Identification of a crystal with a given mean nearest-neighbour distance from among crystals that contain scandium

From 16 crystals that contain scandium, a crystal is to be identified whose mean nearest-neighbour distance is 1.9906 Å, within 0.0300 Å. The mean nearest-neighbour distance is obtained one candidate at a time from PBEsol calculations in VASP. The table below lists the mean atomic mass of each candidate, which is already known.

| candidate | structure | mean atomic mass (u) |
|---|---|---|
| Sc6AlGaN8 | P3m1 | 30 |
| ScHF2 | P4/mmm | 21 |
| ScTiN2 | P3m1 | 30 |
| LiScZr2O6 | I-42m | 33 |
| EuScMn4P4 | P2/m | 54 |
| Sc4Al3GaN8 | Pm | 28 |
| Sc2CdSe4 | spinel | 74 |
| ScVNi2 | P4/mmm | 53 |
| Sc3BN4 | P3m1 | 25 |
| ScOF | P2_1/c | 27 |
| ScBN2 | P-4m2 | 21 |
| NaScZr2O6 | I-42m | 35 |
| Sc2SO2 | I4/mmm | 31 |
| Sc4Al2GaInN8 | P2/m | 33 |
| ScNi2Ge2 | I4/mmm | 62 |
| Sc3GaCu4O8 | P-3m1 | 37 |

Earlier results for crystals that contain scandium show that those with a higher mean atomic mass mostly have a larger mean nearest-neighbour distance. This guides the choice of candidates. The first candidate is Sc4Al3GaN8, whose mean nearest-neighbour distance comes out as 2.0779 Å. Since the value is too high, a candidate with a lower mean atomic mass is chosen, namely ScHF2 (21 u). The calculation gives 1.9751 Å. This lies within the tolerance, and the crystal is accordingly the one sought.